At which pressure does the change in volume per atom of B2PN (Cmm2) come to −9.4 %, within 0.3 %? Calculations with GFN1-xTB, carried out in tblite 0.8.0, are used to answer this. Only the settings 1, 2, 3 and 4 GPa are available for the runs.

Starting at 2 GPa, the calculation gives −7.1 %. The result lies above the target, and one run alone does not indicate the direction of change. A second run at 3 GPa gives −9.3 %. The result agrees with the target of −9.4 % within the tolerance, so the search is complete after two runs.